**Choice of biaxial strain in the (001) plane for a target minimum direct gap in Si4GeSn5 (Imm2)**

This entry determines, by HSE06@PBE calculations in GPAW 26.7.0, the biaxial strain in the (001) plane at which Si4GeSn5 (Imm2) attains a minimum direct gap of 1.410 eV within 0.008 eV. The structures used here had been relaxed beforehand with LDA, not with the method of the calculations themselves. I can only run calculations at the following settings: -3, -2, -1 and 0 %.

The first run, at 0 %, gives 1.250 eV. I began at an extreme setting, and the value came out too low. That leaves the settings on a single side, and of these I take -2 % next. The result is 1.381 eV. The direction was right but the step too short. At -3 %, further on, the result is 1.410 eV. With this value inside the tolerance, the search is complete after three runs.